We searched 12 crystals of space group Imm2 for a Debye temperature of 585.34 K (tolerance 10.00 K), calculating one candidate after another with PBEsol in VASP 6.6.1.

The volume per atom of each candidate is already known from earlier calculations:

```
candidate,volume per atom (Å³)
Al2SeS2,22.2
B7As2P3N2,10.4
Al2InP3,21.9
BaSc2TiO6,12.6
Hf4NbC3N2,11.6
Nb2AsP,16.3
In2Te3,35.1
In3Sb2As,32.4
Al2InP2N,18.2
Al2GaSb2P,25.9
AlIn2SbAs2,28.4
AlGaInAs3,24.5
```

For crystals of space group Imm2, earlier results show that a larger volume per atom mostly goes with a lower Debye temperature. The choice of candidate follows this.

1. For In3Sb2As, the first candidate, the Debye temperature is 206.65 K.
2. Below the target, hence a smaller volume per atom: Al2InP2N, with 18.2 Å³, gives 457.83 K.
3. Since the value falls short, we chose BaSc2TiO6, with a smaller volume per atom of 12.6 Å³, and obtained 506.95 K.
4. The result is below the target, so we moved to B7As2P3N2, whose volume per atom is smaller at 10.4 Å³. It gives 935.89 K.
5. A straight line through the last two results puts the target at a volume per atom of about 12.2 Å³. Of those left, Hf4NbC3N2 comes nearest (11.6 Å³), and it gives 581.16 K.

That identifies the crystal sought, and no further candidates are needed.